### Target minimum direct gap for Ge4PbO9 (C2): search over strain along [100] under uniaxial stress

We search for the strain along [100] under uniaxial stress that brings the minimum direct gap of Ge4PbO9 (C2) to 4.44 eV, allowing 0.01 eV, using r2SCAN in GPAW. Runs are possible only at 0, +1.2, +2.4 and +3.6 %, so the answer is limited to these settings.

At +2.4 %, the first result is 4.39 eV. The first value is too low, and one point gives no direction. The run at +1.2 % returns 4.41 eV.

Drawing a straight line through the last two points gives about -0.6 %. The nearest setting we can use, 0 %, yields 4.44 eV. At 0 % the result, 4.44 eV, is close enough to 4.44 eV. That ends the search after three runs.